Among 15 crystals that contain germanium, we seek one with a minimum direct gap of 0.301 eV within 0.070 eV. The minimum direct gap is calculated for one candidate at a time with rev-vdW-DF2 in VASP. The geometries used here were obtained from an earlier relaxation with PBEsol. The mean atomic mass of each candidate, already known, is listed below.

| candidate | structure | mean atomic mass (u) |
|---|---|---|
| HfSiGeN4 | Cm | 48 |
| CsGeBr3 | R3m | 89 |
| Ge4Sn2Te3Se3 | Cm | 96 |
| HfGe5N8 | Pm | 47 |
| ZnGeO2 | P3m1 | 43 |
| AlCuGeSe4 | I-4 | 68 |
| K2Hg3Ge2S8 | C2 | 72 |
| Ge3TeSeS | Cm | 76 |
| Si7Ge | P3m1 | 34 |
| Si2GeO6 | C2 | 25 |
| Si3Ge | R3m | 39 |
| Ge2SiN4 | R3m | 33 |
| Ge2Bi2Te4Se | Cm | 128 |
| Si13Ge | R3m | 31 |
| Ge2SnN4 | R3m | 46 |

Among crystals that contain germanium, previous calculations indicate that a higher mean atomic mass generally accompanies a smaller minimum direct gap, and the selection is made accordingly.

The first candidate is AlCuGeSe4, with a calculated minimum direct gap of 0.988 eV. With the result too high, CsGeBr3 is selected for its higher mean atomic mass (89 u). Its calculated value is 0.590 eV. A linear estimate places the target at a mean atomic mass of about 104 u. Among the candidates still available, Ge4Sn2Te3Se3 (96 u) lies nearest and returns 0.261 eV. Its result meets the target of 0.301 eV, so this is the crystal that was looked for.